# Screening crystals of space group C2 for a target density

The aim is to find, among 13 crystals of space group C2, one with a density of 5.754 g/cm³ within 0.200 g/cm³. Candidates are calculated one by one using PET-OMAD-S in UPET.

Below, the candidates are listed together with their mean atomic mass, which is known beforehand.

```
candidate	mean atomic mass (u)
Sc4AlInN6	34
Sc2GeTe2Se2	82
Nb6As5P	80
BeAg2SiS4	48
SiGeO4	27
SiGe4Sn	73
Li2Al2Te3Se	66
Al8Ni2PtRu	52
Ta2Zn3CdN6	63
Sb2AsPO10	36
Sc6GaInN8	35
Zn6TeSe3S2	68
TaNbP2	84
```

Among crystals of space group C2, a higher mean atomic mass has mostly gone with a higher density in earlier results. The search uses this to decide which candidate to try. The search starts with SiGeO4. Its density comes out at 2.909 g/cm³. The last result is short of the target, so the search moves to Ta2Zn3CdN6, which has a higher mean atomic mass (63 u). It returns 8.766 g/cm³. Drawing a straight line through the two most recent results points to a mean atomic mass near 44 u. We therefore try BeAg2SiS4 (48 u) and obtain 4.215 g/cm³. A straight line through the last two results puts the target at a mean atomic mass of about 53 u. Of the remaining candidates, Al8Ni2PtRu comes closest (52 u), and it gives 5.826 g/cm³. This is the crystal the search was looking for, so it ends here.